### Pressure as a handle on the mean nearest-neighbour distance of CdSe (wurtzite)

Using PBEsol in VASP 6.6.1, we vary the pressure for CdSe (wurtzite) until its mean nearest-neighbour distance comes to 2.621 Å, within 0.003 Å. Only the settings 0, 1, 2 and 4 GPa are available for runs.

We start at 0 GPa and obtain 2.636 Å.
The current result is too high. We know that pressure usually brings the atoms closer together, so we move to 2 GPa, and the value there is 2.606 Å.
A straight line through the two latest results hits the target at about 1.0 GPa. The closest setting is 1 GPa, with a result of 2.620 Å.
That is close enough to the target of 2.621 Å, and the search stops.